The task is to find the biaxial strain in the (0001) plane at which MoS2 (P6_3/mmc) has a minimum direct gap of 1.82 eV, to within 0.02 eV. The answer is sought through r2SCAN calculations in Quantum ESPRESSO 7.5. The crystal structures had previously been relaxed with PBE+D3(BJ). Only the settings 0, +1.2, +2.4 and +3.6 % may be used for the runs.

A first run at +3.6 % gives 1.45 eV.

The search began at the end of the range. That first value was too low. So the remaining settings all lie on one side. Next comes +1.2 %, which gives 1.69 eV.

Linear estimation from the last two runs suggests -0.1 %. Taking the nearest available setting, 0 %, one obtains 1.83 eV.

That result lies within the tolerance, and the search is complete.